Here the biaxial strain in the (0001) plane is varied until the calculated mean nearest-neighbour distance of CdHgSeS (P3m1) lies within 0.0010 Å of 2.5553 Å. All runs use PBEsol in VASP. The available settings are -3, -2, -1 and 0 %, and runs at any other setting are not possible.

At 0 %, the starting point, the result is 2.5631 Å. The latest result is too high. The next setting is taken from the side indicated by the fact that stretching a crystal usually moves its atoms apart, so the search proceeds to -1 %, where the value is 2.5550 Å. The value is close enough to the target, and the workflow ends the search at this point.